## Pressure as a control on the density of Ba2TiSnO6 (Fm-3m)

The task: find the pressure at which Ba2TiSnO6 (Fm-3m) has a density of 7.0 g/cm³, within 0.1 g/cm³. We calculate with r2SCAN in GPAW 26.7.0. Runs are available at 0, 3, 6 and 9 GPa and at no other setting, so the answer must be one of these.

The first run, at 0 GPa, gives 6.6 g/cm³. So far the result is too low. We know that pressure raises the density. This points us to 6 GPa, and the run there gives 6.8 g/cm³.

The direction is right and the step too short, so we continue to 9 GPa and obtain 7.0 g/cm³. This result meets the target within the tolerance, and the search ends.

All runs from the steps above appear below, listed in the order we made them.

<table>
<tr><th>pressure (GPa)</th><th>density (g/cm³)</th></tr>
<tr><td>0</td><td>6.6</td></tr>
<tr><td>6</td><td>6.8</td></tr>
<tr><td>9</td><td>7.0</td></tr>
</table>